The aim here is to find the share of Ni replaced by Fe at which the formation energy of MnCoNi6 (P4/mmm) reaches -0.0047 eV/atom, within 0.0050 eV/atom. The calculations use PBE in the unnamed code. The settings available for the runs were 0, 16.7, 50 and 83.3 %, and no others.

The search begins at 83.3 %, with a result of 0.0510 eV/atom. Because the starting setting was already at the edge of the range, a result that is too high leaves the search with only one direction to move in. Trying 16.7 % next gives -0.0047 eV/atom. Since the result now agrees with the target within the tolerance, no further runs are needed.